Screening crystals of space group I2_12_12_1 by density

We search 10 crystals of space group I2_12_12_1 for a density of 5.0 g/cm³. The tolerance is 0.1 g/cm³. Candidates are calculated one at a time with PBEsol in VASP.

The candidates and their known mean atomic mass:

```
candidate  mean atomic mass (u)
PNO                        20.3
InAgTeS                    95.6
Zn2SeS                     60.4
ZnSiSbAs                   72.5
InCuTeS                    84.5
SbNO                       50.6
GaAgTeSe                   96.0
AlAgTeS                    73.6
ZnGeSeC                    57.2
InAuTeS                   117.9
```

Earlier results on crystals of space group I2_12_12_1 help here. Where the mean atomic mass is higher, the density is mostly higher. The next candidate is chosen on this basis.

The first candidate is PNO. Its density comes out as 2.7 g/cm³.

We are below the target. We pick a crystal with a higher mean atomic mass. That is AlAgTeS, with 73.6 u, and it gives 4.9 g/cm³.

This is the crystal we wanted. No further candidates are needed.